We ask which of 12 single layers has an electron affinity of 3.114 eV, within 0.070 eV, and calculate the electron affinity one candidate at a time with HSE06@PBE in GPAW. A relaxation with PBEsol precedes these calculations and fixes the structures.

Earlier calculations give the band gap of each candidate, as the table lists.

| candidate | band gap (eV) |
|---|---|
| KBiCl4 | 3.65 |
| CdBiSe2Cl | 1.45 |
| Mg2PbBr6 | 4.17 |
| W3MoO8 | 2.07 |
| BAs | 1.18 |
| AlHS2 | 2.90 |
| Al2PBr | 1.02 |
| WMoO4 | 1.94 |
| HfSn2S6 | 2.00 |
| PbCl2 | 3.96 |
| ZrHfO4 | 6.52 |
| AlBAs2 | 2.20 |

The choice follows a trend in earlier results for single layers: a larger band gap usually comes with a smaller electron affinity.

The search starts with CdBiSe2Cl and yields 4.713 eV. The result exceeds the target. We therefore pick Mg2PbBr6, whose band gap is larger at 4.17 eV, and obtain 3.128 eV. This crystal is the one the search looks for, so it ends here.